A step-by-step screen of crystals of four elements for a wanted longitudinal speed of sound

The task is to pick out, from 12 crystals of four elements, one that has a longitudinal speed of sound of 6.281 km/s within 0.200 km/s. We calculate the longitudinal speed of sound for a single candidate at a time with PET-MAD-S 1.6, run in UPET.

Before calculating anything, we collect the known mean atomic mass of every candidate in a table.

| candidate | structure | mean atomic mass (u) |
|---|---|---|
| NaCo2AgO4 | C2/m | 39.09 |
| AlGaInP3 | P3m1 | 50.74 |
| Zn6TeSe3S2 | Pm | 68.41 |
| Si4GePb2C5 | Pm | 54.95 |
| SiGe4SnN8 | I-4 | 39.24 |
| YSc2InN4 | P4mm | 43.71 |
| Al4GaP4N | Imm2 | 31.56 |
| AlGa2AsN2 | P3m1 | 44.89 |
| TaMo2CN2 | P3m1 | 68.81 |
| K2YTe2F | Cmmm | 73.55 |
| AlGa2InSb4 | R3m | 96.04 |
| YAl3Ga2N6 | Cm | 32.78 |

Earlier work on crystals of four elements shows a trend that helps here, since a higher mean atomic mass tends to come with a lower longitudinal speed of sound. Following this trend, we can pick the next candidate more sensibly.

We begin with AlGa2InSb4, whose longitudinal speed of sound comes out as 3.929 km/s. That falls short of the target, so we move to a lower mean atomic mass and calculate Zn6TeSe3S2 (68.41 u). The result is 4.503 km/s. To bring the value up toward the target, we pick a crystal with a lower mean atomic mass, namely AlGa2AsN2 with 44.89 u. It yields 6.205 km/s. Since this result falls within the tolerance, we have found the crystal that matches 6.281 km/s, after three runs.